Target: a minimum direct gap of 2.66 eV (tolerance 0.01 eV) for AlGaCu2O4 (P-3m1), adjusted through the biaxial strain in the (0001) plane. Method: SCAN, GPAW. Prior to these calculations, the crystal structures were relaxed with PBEsol. The computed settings are restricted to -1.2, 0, +1.2 and +2.4 %.

A first run was made at 0 %. It gives 2.61 eV. The result lies below the target. A second run at -1.2 %, needed to establish the direction, gives 2.66 eV. This value lies within the tolerance of the target, and the search stops here.